Which of 11 crystals of three elements has a band gap of 4.394 eV, within 0.200 eV? To answer this, the band gap of one candidate after another is calculated with HSE06@PBE in GPAW. The calculations start from structures that had previously been relaxed with r2SCAN. The mean atomic mass is already known for each candidate and is listed in the following table.

```
candidate           mean atomic mass (u)
LaTlS2 (R-3m)                      101.9
Zr3HfO8 (Pmm2)                      48.3
Ga3InN4 (P3m1)                      47.5
GeSnO4 (I-4m2)                      42.6
Ag3SCl (R3)                         78.2
LiInSe2 (I4_1/amd)                  69.9
MgZrO3 (Cm)                         32.7
GeSnSe2 (Cmc2_1)                    87.3
SnSiO4 (C2)                         35.1
CaAu2O4 (I4_1/a)                    71.1
TlPbI3 (Cmcm)                      158.5
```

Among crystals of three elements, a higher mean atomic mass has mostly gone together with a smaller band gap in earlier results, and the search uses this as a guide. Starting with TlPbI3, we obtain 2.761 eV. As the result falls short of the target, we turn to a crystal with a lower mean atomic mass, namely LaTlS2 (101.9 u), which yields 2.747 eV. The result for LaTlS2 moved away from the target, contrary to the rule of thumb, so the mean atomic mass is evidently not all that counts. The search continues. As the result falls short of the target, we turn to a crystal with a lower mean atomic mass, namely LiInSe2 (69.9 u), which yields 1.025 eV. Against the rule of thumb, LiInSe2 gave a value further from the target. The mean atomic mass alone does not decide the outcome, and the search goes on. Since the last result is too low, MgZrO3 is chosen next for its lower mean atomic mass of 32.7 u. The calculation gives 4.941 eV. A straight line through the last two results puts the target at a mean atomic mass of about 37.9 u. Of the candidates left, SnSiO4 (35.1 u) comes nearest, and it gave 4.320 eV. SnSiO4 meets the target of 4.394 eV with 4.320 eV, after five runs.